We look for the biaxial strain in the (0001) plane that brings the band gap of LuYAl2O6 (P-3m1) to 5.256 eV, to within 0.010 eV, with HSE06@PBE calculations run in GPAW. Before the property calculations, each structure was relaxed with PBE. Runs can be done only at -1.6, -0.8, 0, +0.8 and +1.6 %.

The run at −1.6 % comes first and returns 5.499 eV. The first run used an end setting of the range and its result was too high, so only settings on one side remain. The next is −0.8 %, which gives 5.426 eV.

A straight line through the last two results points to roughly +1.06 %. We take +0.8 %, the nearest setting available, and get 5.282 eV. The change helped but was not enough. At +1.6 %, further along, the result is 5.212 eV. The search ends without a match. +0.8 % and +1.6 % are adjacent settings whose results bracket 5.256 eV, but neither is within the tolerance. Closest: +0.8 %, giving 5.282 eV. A straight line between the two reaches the target near +1.10 %.

All runs described above appear below in the order in which they were carried out.

\begin{tabular}{lr}
\hline
strain (\%) & band gap (eV) \\
\hline
-1.6 & 5.499 \\
-0.8 & 5.426 \\
0.8 & 5.282 \\
1.6 & 5.212 \\
\hline
\end{tabular}